## Selecting a crystal by Young's modulus from a set of crystals that contain nitrogen

Which of 11 crystals that contain nitrogen has a Young's modulus of 463.67 GPa, to within 10.00 GPa? We calculate the Young's modulus for one candidate at a time, using PET-OMAD-S in UPET 0.3.1. For each candidate, the formation energy has been calculated before, and we gather these values in the table below.

```
candidate	structure	formation energy (eV/atom)
AlGa2In2N5	C222	-0.498
TaV5N6	P-62m	-1.289
YIn3N4	Pm-3m	-0.330
Y3Al3In2N8	Cm	-0.993
Sc4GaInN6	C2/m	-1.352
NaYZnN2	I4mm	-0.638
SiGe3Sn2N8	Pm	-0.192
YSc2AlN4	I4/mmm	-1.689
ScAl3N4	Pm-3m	-1.418
MgPbC2N4	C2/m	-0.268
YHfN2	R-3m	-1.986
```

Earlier results for crystals that contain nitrogen show that formation energy and Young's modulus mostly move in opposite directions, so that a higher formation energy tends to go with a smaller value of Young's modulus. We use this to guide the choice among the candidates.

First we calculate SiGe3Sn2N8 and obtain a Young's modulus of 167.05 GPa. We are below the target and therefore move to a lower formation energy. For ScAl3N4, at -1.418 eV/atom, we find 466.62 GPa. We have therefore found the crystal we were looking for, after two runs in total.